**Screening crystals that contain indium for a target shear modulus**

Task: among 13 crystals that contain indium, locate one whose shear modulus lies within 5.0 GPa of 68.1 GPa. Each candidate gets its own PET-OMat-S calculation in UPET 0.3.1.

The table lists the formation energy of every candidate, taken from earlier calculations.

| candidate | formation energy (eV/atom) |
|---|---|
| ScCrInC (P-6m2) | −0.2770 |
| Y3InN4 (P4/mmm) | −1.2679 |
| AlGaIn4N6 (P3m1) | −0.2224 |
| Al2InBAs4 (P3m1) | −0.0875 |
| AlIn3SbAs3 (R3m) | −0.2021 |
| Zr2InCoNi (Cmmm) | −0.4561 |
| GaIn3Sb3As (Pmm2) | −0.1271 |
| ScAl2InN4 (P4/mmm) | −0.8285 |
| In2Co2Au (P3m1) | 0.0902 |
| ScZr2InN4 (Cmmm) | −1.2509 |
| ScAl2InN4 (R-3m) | −0.9544 |
| GaIn4Sb3P2 (R3m) | −0.1306 |
| In5SbP4 (I-4m2) | −0.1808 |

For crystals that contain indium, earlier results link a higher formation energy to a lower shear modulus in most cases. That guides which candidate comes next.

We begin the search at Y3InN4, which yields 102.1 GPa. Too high. We pick ScAl2InN4 (R-3m) with a higher formation energy of −0.9544 eV/atom and obtain 135.3 GPa. Against expectation, ScAl2InN4 (R-3m) takes us further from the target. Clearly the formation energy is not the only factor. We carry on. Since the value is too high, we try AlGaIn4N6, which has a higher formation energy (−0.2224 eV/atom). Result: 66.1 GPa. This crystal fits 68.1 GPa, so the search closes after three runs.